**A target density among crystals that contain tungsten**

We search 13 crystals that contain tungsten for a density of 11.875 g/cm³, with a tolerance of 0.200 g/cm³. Candidates are calculated one by one using revPBE in VASP 6.6.1.

For guidance we use the mean atomic mass, which is known for all candidates:

```
candidate,structure,mean atomic mass (u)
Ti2TaWN2,P4mm,81
TaWMo2N2,P4mm,97
WSi2,P6_222,80
HfAl2W3C2,P3m1,101
ZrAlWC,P-6m2,79
NbW,CsCl type,138
HfAlWC,P-6m2,100
WMo,CsCl type,140
TiAl2W3C2,P3m1,85
TiAlWC,P-6m2,68
WMoC,P3m1,97
Hf2TaWN2,P4mm,125
WB2,P6/mmm,68
```

Earlier results for crystals that contain tungsten show that those with a higher mean atomic mass mostly have a higher density. This guides the choice of the next candidate.

Starting with TiAl2W3C2, we get 10.392 g/cm³.

The value is too low. HfAl2W3C2, with a higher mean atomic mass of 101 u, comes next and gives 11.826 g/cm³.

This crystal is the one that was looked for, and the search ends.